### Tuning the maximum atomic spin moment of FeNi4Ru3 (R-3m) through the pressure

Calculations with PBE in FLEUR MaX-R8.1 locate the pressure at which the maximum atomic spin moment of FeNi4Ru3 (R-3m) comes to 2.41 μB, accepting a deviation of 0.01 μB. We compute this quantity only at 0, 2.5, 5 and 7.5 GPa.

We start at 0 GPa and obtain 2.56 μB. Because the first run sits at an extreme setting and its value exceeds the target, every remaining candidate lies on one side. The next run uses 2.5 GPa and yields 2.51 μB. The straight line through the two most recent points crosses the target at roughly 7.5 GPa. Running at 7.5 GPa, as close as the settings allow, gives 2.41 μB. The result meets the tolerance, and no further runs are needed.